**Selecting a crystal by elastic constant C11 from among crystals that contain molybdenum**

Target: an elastic constant C11 of 114.21 GPa, within 4.00 GPa, among 9 crystals that contain molybdenum. Candidates are calculated sequentially with rVV10 in VASP. The formation energy of each candidate is known from earlier calculations and is listed below.

| candidate | formation energy (eV/atom) |
|---|---|
| MoS2 (P6_3/mmc) | -0.964 |
| WMo3S8 (P-6m2) | -0.946 |
| WMoSe4 (P-6m2) | -0.517 |
| MoTeSe (P6_3mc) | -0.357 |
| WMoS4 (P-6m2) | -0.928 |
| WMoTe4 (P-6m2) | -0.068 |
| MoSe2 (P6_3/mmc) | -0.585 |
| W3MoTe8 (P-6m2) | -0.016 |
| MoTe2 (P6_3/mmc) | -0.171 |

Earlier results for crystals that contain molybdenum show that those with a higher formation energy mostly have a lower elastic constant C11, and this guides the choice of the next candidate.

The calculation for MoTeSe, the first candidate, yields an elastic constant C11 of 134.49 GPa.

Too high. The next choice is MoTe2, whose formation energy of -0.171 eV/atom is higher, and it yields 112.29 GPa.

The value is close enough to 114.21 GPa, so this is the crystal required.